## Finding the biaxial strain in the (0001) plane at which Bi2TeI (R-3m) reaches a set volume per atom

At which biaxial strain in the (0001) plane does the volume per atom of Bi2TeI (R-3m) reach 35.9 Å³, within 0.1 Å³? I answer this with SevenNet-l3i5+D3(BJ) calculations in SevenNet 0.13.0. Runs are possible at -2.4, -1.6, -0.8 and 0 %, and at no settings outside this list.

At 0 %, the first calculation yields 36.7 Å³. At this point the result was too high. It is known that stretching a crystal usually gives it more volume, so the next run used -0.8 % and gave 36.4 Å³. A straight line through the last two runs reaches the target at about -2.13 %. The nearest available setting is -2.4 %, which gives 35.9 Å³. This result is close enough to the target of 35.9 Å³, and I end the search after three runs.